We have 14 carbon vacancies in crystals that contain nitrogen. We want one with a defect formation energy of 1.87 eV, give or take 0.04 eV. Each candidate is calculated in turn with r2SCAN in VASP. Previous calculations already give one property for each candidate. That property is the maximum shift of a host atom. The table shows it.

| candidate | crystal structure | defect | max. shift of a host atom (Å) |
|---|---|---|---|
| Ta3CN2 | R32 | C vacancy, cell of 23 atoms | 0.027 |
| Hf4C3N | Pm-3m | C vacancy, cell of 31 atoms | 0.088 |
| HfNbCN | R3m | C vacancy, cell of 27 atoms | 0.096 |
| HfTiCN | R3m | C vacancy, cell of 27 atoms | 0.138 |
| BaC2S2N2 | C2/c | C vacancy, cell of 27 atoms | 1.061 |
| Zr2Hf2C3N | R-3m | C vacancy (next to 3 Hf and 3 Zr), cell of 31 atoms | 0.080 |
| Hf2TiC2N | I4mm | C vacancy (next to 5 Hf and 1 Ti), cell of 29 atoms | 0.151 |
| TaMoCN | P-6m2 | C vacancy, cell of 31 atoms | 0.143 |
| Ta3Nb2CN4 | P3m1 | C vacancy, cell of 39 atoms | 0.038 |
| HfTi2CN2 | P-3m1 | C vacancy, cell of 23 atoms | 0.100 |
| Zr3CN | R3c | C vacancy, cell of 29 atoms | 0.091 |
| Ta6C2N | P312 | C vacancy (site 1 of 2), cell of 26 atoms | 0.032 |
| ZrNb3C2N2 | P3m1 | C vacancy (next to 3 Nb and 3 Zr), cell of 31 atoms | 0.059 |
| Nb6C5N | P-31m | C vacancy (site 1 of 3), cell of 35 atoms | 0.118 |

Earlier results for carbon vacancies in crystals that contain nitrogen show a trend. Those with a larger maximum shift of a host atom mostly have a lower defect formation energy. We use this to guide the choice.

We start with the C vacancy in Hf4C3N. The result is 1.97 eV. Too high. The next choice is the C vacancy in HfTiCN, whose maximum shift of a host atom is larger, at 0.138 Å. Its result is 1.84 eV. This is the crystal we wanted. No further candidates are needed.